**Screening point defects in crystals that contain carbon for a target change in volume per atom**

11 point defects in crystals that contain carbon are candidates. Goal: change in volume per atom 2.238 % within 0.100 %. The change in volume per atom of each is computed in turn with PBEsol in the unnamed code.

The table below lists the distance to the site's neighbours of every candidate, taken from earlier calculations.

| candidate | crystal structure | defect | mean distance to neighbours (Å) |
|---|---|---|---|
| Zr2CN | R-3m | Se-doped, cell of 28 atoms | 2.53 |
| Si3Ge2C | Cm | 8.33% B | 2.07 |
| TiV3Al2C2 | P3m1 | Cd-doped, cell of 32 atoms | 2.85 |
| Nb2AlC | P6_3/mmc | 12.5% Sn | 3.00 |
| Nb6AlSiC4 | P-6m2 | B-doped, cell of 48 atoms | 2.23 |
| WSiC2 | R3m | B-doped, cell of 28 atoms | 1.71 |
| Hf3Nb2C5 | R-3m | 16.7% Sc | 2.31 |
| Nb2W2CN3 | Pm | Ti-doped, cell of 24 atoms | 2.20 |
| Ti3CN2 | Immm | Nb-doped, cell of 30 atoms | 2.16 |
| ZnAl3C3 | R3m | 25% Cd | 2.30 |
| TaSiC2 | R3m | Ga-doped, cell of 64 atoms | 2.06 |

The choice relies on earlier results for point defects in crystals that contain carbon: where the distance to the site's neighbours is larger, the change in volume per atom is mostly larger.

The search begins with Nb-doped Ti3CN2, which gives 0.966 %.

That is too low. Next comes a crystal with a larger distance to the site's neighbours: Se-doped Zr2CN, at 2.53 Å. It gives 4.403 %.

From a straight line through the last two points, the target corresponds to a distance to the site's neighbours of about 2.30 Å. ZnAl3C3 with 25% Cd, at 2.30 Å, comes nearest among those left and yields 2.233 %.

This is the crystal that was sought. The search ends.